### A target density among crystals of two elements

Calculations with PBE in Quantum ESPRESSO are run on one candidate at a time to find which of 15 crystals of two elements has a density of 19.5 g/cm³, within 0.5 g/cm³.

The candidates are listed below with their mean atomic mass, which is already known.

| candidate | structure | mean atomic mass (u) |
|---|---|---|
| InAg2 | P6_3/mmc | 110.19 |
| RbI | CsCl type | 106.18 |
| ScAu2 | I4/mmm | 146.30 |
| Fe4C | Pm-3m | 47.08 |
| CaCl2 | Pnnm | 36.99 |
| Mo5Si3 | P6_3/mcm | 70.50 |
| Co2Te3 | R-3 | 100.13 |
| AgAu | WC type | 152.42 |
| V3Ir | Pm-3n | 86.26 |
| FeCu3 | P4/mmm | 61.62 |
| SiSn | P6_3/mmc | 73.40 |
| SiSe2 | P6_222 | 62.01 |
| MgSc | CsCl type | 34.63 |
| CuPt7 | Fm-3m | 178.64 |
| InGe | CsCl type | 93.72 |

For crystals of two elements, earlier data link a higher mean atomic mass to a higher density in most cases, and this steers the selection. First comes SiSe2. Its density is 3.2 g/cm³. As the value is below the target, CuPt7 is chosen next for its higher mean atomic mass of 178.64 u. It yields 19.6 g/cm³. The search ends with this crystal, which meets the target after two runs.